## Share of In replaced by Al as a control on the formation energy of GaIn2Sb3 (Cc)

Which share of In replaced by Al gives GaIn2Sb3 (Cc) a formation energy of -0.1360 eV/atom, within 0.0020 eV/atom, is the question here, and calculations with PBE in CP2K settle it. Only the settings 0, 25, 75 and 100 % enter the calculations, so the answer must come from among them.

At 100 %, the first calculation yields -0.1745 eV/atom. The initial run, at the extreme setting, undershoots. Since nothing lies further out, the search continues inward with 75 %, which returns -0.1593 eV/atom. A linear estimate places the target at about 37 %. Taking the nearest available setting, 25 %, we obtain -0.1368 eV/atom. With this result inside the tolerance, the search concludes.